**Looking through crystals of four elements for a crystal with a given minimum direct gap**

Which of 12 crystals of four elements has a minimum direct gap of 2.1 eV, within 0.1 eV? We calculate the minimum direct gap one candidate at a time with HSE06@PBE in GPAW 26.7.0. All calculations start from structures relaxed earlier with PBE. The table below gives the known mean atomic mass of each candidate.

\begin{tabular}{lrr}
\hline
candidate & structure & mean atomic mass (u) \\
\hline
Li2NbAsO6 & R-3 & 27.77 \\
Al3InAs2P2 & Fmm2 & 50.94 \\
MgZnCd2Se4 & I-4 & 78.80 \\
Al2GaSbAs2 & Cm & 65.88 \\
BaZrO2F2 & R3m & 49.76 \\
Mg2Zn3Hg3S8 & P3m1 & 68.94 \\
Mg2Zn4Se5S & P3m1 & 61.42 \\
ZnHgSeS & P3m1 & 94.25 \\
ZrSnPb2O6 & Pmm2 & 72.03 \\
CaSn2PbO6 & P4/mmm & 58.07 \\
Mg4SiSnO8 & F-43m & 26.57 \\
CaCdAsBr & Pmm2 & 76.83 \\
\hline
\end{tabular}

We let earlier results for crystals of four elements guide the choice. In those, the ones with a higher mean atomic mass mostly have a smaller minimum direct gap.

First up is ZnHgSeS. Its minimum direct gap is 1.1 eV.

With the result below the target, the next choice is MgZnCd2Se4, which has a lower mean atomic mass of 78.80 u. Its result is 1.9 eV.

The last two results, joined by a straight line, call for a mean atomic mass of about 74.94 u. We take CaCdAsBr, the nearest remaining match at 76.83 u, and get 2.1 eV.

This is close enough, so the search ends with this crystal after three runs.